# Screening of films that contain antimony for a chosen electron affinity

Calculations with PBE0@PBE (GPAW 26.7.0) were run on one candidate after the other to find which of 11 films that contain antimony has an electron affinity of 3.10 eV, with a tolerance of 0.04 eV. The geometries used here come from an earlier relaxation with PBE. Each candidate's band gap has been obtained in earlier calculations. The values are summarised in the following table.

| candidate | crystal structure | film | band gap (eV) |
|---|---|---|---|
| InAlSb2(11-20) | R3m | 6.8 Å | 1.26 |
| Al2InSb3(11-20) | P3m1 | 4.5 Å | 2.58 |
| Al6Ga4Sb5As5(100) | – | 8 Å, Sb at the surface | 1.79 |
| Ga3SbAsP(010) | Cm | 4.1 Å | 2.85 |
| NaSbO3(10-11) | R-3 | 4.5 Å | 4.78 |
| Li3Sb(0001) | P6_3/mmc | 8.3 Å | 2.28 |
| Ge15Sb2N18(0001) | – | 8 Å, Sb at the surface | 1.91 |
| Al2SbAs(11-20) | R3m | 8.5 Å | 2.14 |
| Ga5Sb3As2(110) | – | 11 Å, As at the surface | 1.51 |
| Al2GaSb3(11-20) | P3m1 | 4.4 Å | 2.56 |
| GaAlSb2(11-20) | P3m1 | 4.4 Å | 2.69 |

The choice of candidates was guided by earlier results for films that contain antimony, in which those with a larger band gap mostly show a smaller electron affinity. To begin, GaAlSb2(11-20) is taken, giving an electron affinity of 3.21 eV. Too high. A crystal with a larger band gap is chosen, Ga3SbAsP(010) (2.85 eV), and gives 3.09 eV. This matches 3.10 eV within the tolerance, and the search ends with this crystal.